We wish to identify which of 11 crystals that contain yttrium comes within 0.200 g/cm³ of a density of 10.066 g/cm³. Each candidate is calculated separately in MACE with MACE-MPA-0.

For every candidate the mean atomic mass is already known, as listed in the following table.

```
candidate    structure  mean atomic mass (u)
YSc3AlN5          Imm2                    32
La2YNbO7          Ama2                    52
Y2AlGa2N5         R-3m                    41
Y2Mn2AlSb         Amm2                    73
Y2AlN3           P-3m1                    41
Y4GaN5            R-3m                    50
Y3ScGaInN6          Cm                    48
YSc2BiO6         P-6m2                    48
YPb3        Cu3Au type                   178
YRh3C            Pm-3m                    82
YNbSi2O8         I-4m2                    30
```

Earlier results for crystals that contain yttrium show that those with a higher mean atomic mass mostly have a higher density. We use this trend to guide our choice.

1. For the first run we choose La2YNbO7, and obtain 5.904 g/cm³.
2. This is too low, so we next choose a crystal with a higher mean atomic mass: YPb3, whose mean atomic mass is 178 u. It gives 10.123 g/cm³.

Since the value lies within the tolerance, this is the crystal we set out to find. In total the search required two runs.